We looked for the biaxial strain in its plane at which the film height of AgBiPCl (single layer) comes to 4.369 Å, allowing a tolerance of 0.008 Å. Each run used r2SCAN in VASP. Bear in mind that we can only look at -1, 0, +1 and +2 %, since those are the settings for which runs can be done here.

The first run, at −1 %, gives 4.525 Å. The first run sat at one end of the available settings and its value came out too high. That leaves only the settings on one side, so the next run uses +1 %, which gives 4.419 Å.

A straight-line estimate through the last two runs lands at about +1.9 %. Since +2 % is the nearest available setting, that was run next, giving 4.370 Å. That meets the target within the tolerance, which ends the search after three runs.